Search among 8 films that contain copper for a work function of 4.3 eV, within 0.1 eV. Each candidate is calculated separately with PBEsol, using VASP. From earlier calculations, the mean nearest-neighbour distance of every candidate is known. The values are:

| candidate | crystal structure | film | mean nearest-neighbour distance (Å) |
|---|---|---|---|
| Cu2Pt(001) | I4/mmm | 9.8 Å | 2.5355 |
| ZnCuO2(11-20) | P3m1 | 8.0 Å | 1.8919 |
| NiCuSe2S2(110) | P2/m | 5.8 Å | 2.2609 |
| Co2CuPt(110) | Pmmm | 8.4 Å | 2.4489 |
| CuP2(001) | P2_1/c | 10.3 Å | 2.2104 |
| TiCoCu(001) | – | 9 Å, Co at the surface | 2.3532 |
| AlCu(10-10) | – | 7 Å, Cu at the surface | 2.4741 |
| In3Cu2(001) | – | 11 Å, Cu at the surface | 2.7236 |

Earlier results for films that contain copper show that those with a larger mean nearest-neighbour distance mostly have a smaller work function. This guides the choice of the next candidate.

We start with ZnCuO2(11-20). The result is 5.7 eV. The last result is too high, so the next candidate has a larger mean nearest-neighbour distance: AlCu(10-10), with 2.4741 Å. It gives 4.3 eV. This crystal meets the target 4.3 eV within the tolerance, so it is the one sought. The search ends after two runs.